Problem: find the pressure for which the volume per atom of LaScNiO4 (I4mm) is 11.483 Å³, within 0.020 Å³. Method: calculations with PBEsol, carried out in VASP 6.6.1. Keep in mind that the crystal can be computed at 0, 2, 4 and 6 GPa only.

The first run, at 0 GPa, gives 11.617 Å³. The value so far is too high. Since pressure lowers the volume per atom, the next setting to try is 4 GPa, which gives 11.350 Å³.

A straight line through the last two runs reaches the target at about 2.0 GPa. The nearest available setting is 2 GPa, which gives 11.479 Å³. This meets the target of 11.483 Å³ within the tolerance, and the search ends.

Here are all the runs in the sequence in which they were done.

```
pressure (GPa)  volume per atom (Å³)
0                             11.617
4                             11.350
2                             11.479
```